My goal was a density of 5.110 g/cm³ for Ge (diamond), within 0.010 g/cm³, by adjusting the biaxial strain in the (001) plane. I did the calculations in Quantum ESPRESSO at the rev-vdW-DF2 level. Runs are possible only at 0, +1.2, +2.4 and +3.6 %.

The first calculation was at 0 %. It came out at 5.188 g/cm³.

The last result was too high, and since stretching a crystal usually lowers its density, +1.2 % was the sensible next setting. That run gave 5.111 g/cm³.

This meets the target of 5.110 g/cm³ within the tolerance, and I ended the search after two runs.